At which share of Ti replaced by Sc does the mean nearest-neighbour distance of TiN (rock salt) reach 2.157 Å, within 0.007 Å? PET-OMAD-S calculations in UPET are used to find out. Runs are available only at 0, 33.3, 66.7 and 100 %.

The first run, at 100 %, gives 2.233 Å.

The starting run, at the edge of the range, returned a value above the target. This leaves settings on a single side. The run with 66.7 % follows and yields 2.156 Å.

The result matches the target of 2.157 Å within the tolerance, so the search stops after two runs.

Interpolation gives about 67.1 % as the setting for exactly 2.157 Å.